### Finding the biaxial strain in the (111) plane that gives LaFe4Sb12 (Im-3) a chosen mean nearest-neighbour distance

For LaFe4Sb12 (Im-3), the question is which biaxial strain in the (111) plane brings the mean nearest-neighbour distance to 2.599 Å within 0.001 Å. Calculations with MACE-MPA-0 in MACE were used to find out. The calculations were limited to the settings 0, +0.75, +1.5 and +2.25 %. Any answer therefore refers to one of these values rather than to a point in between.

Starting at +0.75 % gives a value of 2.596 Å. It is known that stretching a crystal usually moves its atoms apart. As the result up to this point was too low, this pointed towards +1.5 %, which gave 2.599 Å. With 2.599 Å at +1.5 %, the target is met, and two runs were needed altogether.